The task is to locate the biaxial strain in the (0001) plane at which GeBi2Te4 (R-3m) reaches a minimum direct gap of 0.632 eV, with a tolerance of 0.009 eV. Calculations were done with rVV10 in the unnamed code. Runs are available only at -3, -2, -1 and 0 %.

A first calculation at 0 % returns 0.507 eV. Run one was made at the end of the range and returned too low a value. That leaves settings on one side only. -1 % comes next and gives 0.564 eV. The next setting comes from a straight line through the last two runs, which hits the target at roughly -2.2 %. Nearest available is -2 %, with 0.627 eV. This lies within tolerance of the target of 0.632 eV, and the search ends after three runs.